Target: a volume per atom of 11.44 Å³, within 0.02 Å³, for TaNb2C3 (P-3m1). Setting varied: biaxial strain in the (0001) plane. Method: PBE in GPAW. The accessible settings are limited to -1.6, -0.8, 0, +0.8 and +1.6 %.

Run one, at -1.6 %: 10.98 Å³. It is known that stretching a crystal usually gives it more volume. The value so far is too low, so the search continues with -0.8 %, which yields 11.10 Å³.

A straight line through the last two runs reaches the target at about +1.47 %. The nearest available setting, +1.6 %, gives 11.44 Å³. Result: +1.6 %, giving 11.44 Å³, which meets the target after three runs.